We look among 9 crystals that contain titanium for one whose density of states near the Fermi level is 0.365 states/eV per atom, to within 0.030 states/eV per atom. Each candidate is calculated separately with PBE in SIESTA. The geometries come from an earlier relaxation with r2SCAN, not from the method used for the values. The table lists the known mean atomic mass of each candidate.

```
candidate,structure,mean atomic mass (u)
Ti2CuAg,P3m1,66.8
TiAlN2,P4/nmm,25.7
TiAl3,I4/mmm,32.2
Sr2TiNbO6,P4/mmm,41.2
TiCuRhW,P4mm,99.5
Ti2SiC,Pmmn,34.0
Hf3TiCN3,P4mm,79.7
Ti4Mo2CN,P-3m1,51.2
Ti3Ir,Pm-3n,84.0
```

Earlier results on crystals that contain titanium link the two properties. Where the mean atomic mass is higher, the density of states near the Fermi level is mostly higher as well, and this guides which candidate to try.

Starting with Ti2CuAg, we get a density of states near the Fermi level of 0.845 states/eV per atom. Too high. So next a crystal with a lower mean atomic mass: Ti2SiC, whose mean atomic mass is 34.0 u. It gives 0.386 states/eV per atom. That matches the target of 0.365 states/eV per atom, so this crystal is the one, found after two runs.